Search among crystals of space group Cmmm for a chosen density

The target is a density of 9.8 g/cm³, with a tolerance of 0.2 g/cm³. The candidates are 12 crystals of space group Cmmm. The density comes from PBE calculations in the unnamed code, one crystal at a time. The mean atomic mass is available for all candidates before the search. The list follows.

```
candidate,mean atomic mass (u)
Ba2SrZr2SnO9,54
TaInO4,60
Ba2SrSn3O9,57
Ti3MoS8,41
TaTeO,108
TiTa,114
MoSeO6,34
CrW2O9,47
LaGa2Ni,84
AlCu2Ag,65
ZrTiO4,34
Ni3Cu2AgSn2,81
```

The choice is guided by earlier results for crystals of space group Cmmm. In these, a higher mean atomic mass mostly comes with a higher density. Ba2SrSn3O9 is calculated first. It gives 6.7 g/cm³. The value falls short. Moving to a higher mean atomic mass, the next candidate is LaGa2Ni (84 u). It gives 7.0 g/cm³. Too low. TiTa is chosen next for its higher mean atomic mass of 114 u. The result is 10.7 g/cm³. Linear estimate from the last two results: mean atomic mass of about 107 u. Nearest remaining candidate: TaTeO, at 108 u. Result: 9.5 g/cm³. Search closed without a match after four runs. The results so far and the search rule put the wanted mean atomic mass between 108 u and 114 u. No untried candidate has a mean atomic mass in that interval. The closest result was that of TaTeO, at 9.5 g/cm³.